**Exercise: matching a minimum direct gap within a set of crystals of three elements**

The task is to find, among 11 crystals of three elements, a crystal whose minimum direct gap is 3.37 eV within 0.10 eV. Each candidate is computed in turn with HSE06 in VASP. Before these calculations, all structures were relaxed with a different method, PBE. We start from the mean atomic mass, which is known for all candidates:

| candidate | mean atomic mass (u) |
|---|---|
| Hf2SiN4 (I-42d) | 63.01 |
| HfTi3O8 (C2/m) | 37.51 |
| GaInO3 (Pnma) | 46.51 |
| Al4Sb3P (Amm2) | 63.02 |
| RbNbO3 (cubic perovskite) | 45.27 |
| BC2N (Pmm2) | 12.21 |
| La3AlO6 (Amm2) | 53.97 |
| Y3InN4 (R-3m) | 54.70 |
| Ga2BAs3 (Imm2) | 62.50 |
| In3As2P (I-4m2) | 87.55 |
| GeSnC14 (P-4m2) | 22.47 |

Earlier results for crystals of three elements show that those with a higher mean atomic mass mostly have a smaller minimum direct gap. This guides the choice of the next candidate. To start, we take RbNbO3, which gives 3.00 eV. As the value falls short of the target, the next candidate should have a lower mean atomic mass. This is HfTi3O8, at 37.51 u, which gives 3.41 eV. Here we have found the crystal in question, and no further run is needed.